The task is to find the pressure at which TiNbRu2 (Heusler) has a volume per atom of 15.10 Å³, within 0.05 Å³. I use SevenNet-0 calculations in SevenNet for it. I can run the calculations at 0, 5, 10 and 15 GPa and at no other settings.

My first run is at 0 GPa. It gives 15.44 Å³.

So far the value comes out too high. I choose 5 GPa next because pressure lowers the volume per atom, and it gives 15.10 Å³.

That is within the tolerance, and the search stops here.